**A target mean nearest-neighbour distance among crystals that contain copper**

This search looks for a crystal with a mean nearest-neighbour distance of 2.503 Å, within 0.030 Å, among 14 crystals that contain copper. The mean nearest-neighbour distance is calculated with PBEsol in VASP 6.6.1, one candidate at a time.

The mean atomic mass of every candidate is already known and is listed below.

| candidate | structure | mean atomic mass (u) |
|---|---|---|
| Cu2HgSiTe4 | I-4 | 108.27 |
| CuAuBiSb | P3m1 | 147.81 |
| InCuW2O8 | P2 | 56.17 |
| Fe2NiCu4Pt | Amm2 | 77.46 |
| Ti2ZnCuSi4 | P-4m2 | 42.12 |
| CuAu2Sn | P-6m2 | 144.05 |
| CuPd2AsP | Pmm2 | 76.46 |
| Al3CuPtIr | P4mm | 88.63 |
| In3CuSb2Te2 | P-4m2 | 113.34 |
| Zn4CuO5 | I-4m2 | 40.51 |
| AlCuS2 | P6_3/mmc | 38.66 |
| NbAlCu2 | Heusler | 61.75 |
| Co3Cu | P4/mmm | 60.09 |
| KCu4O3 | P4/mmm | 42.66 |

Earlier results cover crystals that contain copper. They show that a higher mean atomic mass mostly comes with a larger mean nearest-neighbour distance. The workflow uses this to pick candidates.

The search begins with Al3CuPtIr, which gives a mean nearest-neighbour distance of 2.591 Å.

The target is lower than this result. The next choice is CuPd2AsP, whose mean atomic mass is lower, at 76.46 u. It gives 2.364 Å.

A linear estimate from the last two results points to a mean atomic mass of about 83.91 u. The closest remaining candidate is Fe2NiCu4Pt, with 77.46 u. Its result is 2.503 Å.

The sought crystal has been found. No further candidates are checked.